Search for the share of Na replaced by K that gives NaH (rock salt) a target bulk modulus

At which share of Na replaced by K does NaH (rock salt) have a bulk modulus of 16.6 GPa? A deviation of up to 0.5 GPa is accepted. The search uses PBEsol calculations run in VASP 6.6.1. No runs can be made at settings other than 0, 25, 50, 75 and 100 %.

The first setting is 100 %. It yields 14.8 GPa. Run 1 used the outermost setting. The value was below the target. Settings past this end do not exist. The search therefore continues inward with 50 %. This run gives 18.1 GPa.

By a straight line through the last two points, the target lies near 73 %. 75 % is the nearest setting available. It yields 16.5 GPa. The tolerance is met. The search concludes with three runs in total.